This search looks for the strain along [1-100] under uniaxial stress at which the density of AlGa2P3 (P3m1) equals 3.418 g/cm³ within 0.004 g/cm³. Each run is a PET-OMat-S calculation in UPET. The available settings are -2.4, -1.2, 0, +1.2 and +2.4 %. I cannot run the calculation at any other value.

I start at 0 %, which gives 3.440 g/cm³.

The value so far is too high. Since stretching a crystal usually lowers its density, I moved to +1.2 %, which gave 3.417 g/cm³.

That is within the tolerance, so the search stops here.

If I interpolate between the runs, exactly 3.418 g/cm³ corresponds to roughly +1.15 %.